# Protocol: the share of Ge replaced by C needed for a target lattice parameter c of Si3Ge2 (Cm)

Using SevenNet 0.13.0 with SevenNet-0, I determine at which share of Ge replaced by C the lattice parameter c of Si3Ge2 (Cm) is 9.32 Å, to within 0.06 Å. I can run the calculations only at the following settings: 0, 25, 50 and 75 %.

My first calculation is at 50 %, with a result of 8.89 Å. The value is too low, but I do not yet know the direction. At 25 %, I obtain 9.31 Å. This is within the tolerance, so I stop here.